The aim is to find the share of Zn replaced by Mn at which the lattice parameter a of ZnCdO2 (Cm) equals 12.7412 Å to within 0.0090 Å. I use PET-OMat-S calculations carried out with UPET. Only the settings 0, 33.3, 66.7 and 100 % could be computed, so the answer has to be chosen from among them.

The initial run at 0 % gives a value of 12.6699 Å. My first result, obtained at one limit of the settings, was below the target. With only one direction left to explore, I ran 33.3 % next and obtained 12.7406 Å. This matches the target of 12.7412 Å within the tolerance, so I stopped the search after two runs.